Finding the biaxial strain in the (0001) plane at which RbPb2PBr2 (P-6m2) reaches a target in-plane stress

Which biaxial strain in the (0001) plane gives RbPb2PBr2 (P-6m2) an in-plane stress of -1.0 GPa? We accept results within 0.1 GPa. The calculations use UPET with PET-MAD-S 1.6. We can only run the calculation at -2, -1, +1 and +2 %. No other settings are available.

The first run, at +1 %, gives 0.5 GPa. The last run gives a value that is too high. The next setting follows from the fact that more stretching needs more tensile stress. It is -2 %, and it gives -1.0 GPa. This meets the target. The search is over after two runs.